The biaxial strain in the (001) plane at which ZnS (zinc blende) has an in-plane stress of 0.983 GPa (tolerance 0.200 GPa) is determined from a series of LDA calculations with VASP. Calculations are available only at -2, -1, +1 and +2 %.

Starting at -2 %, the value obtained is -2.144 GPa. It is known that more stretching needs more tensile stress. As the value so far is too low, the search continued with -1 %. The result was -1.051 GPa. The straight line through the previous two results meets the target at roughly +0.9 %, so the next run is at +1 %, the closest setting available. It gives 0.973 GPa. This is within the tolerance of the target, and the search ends.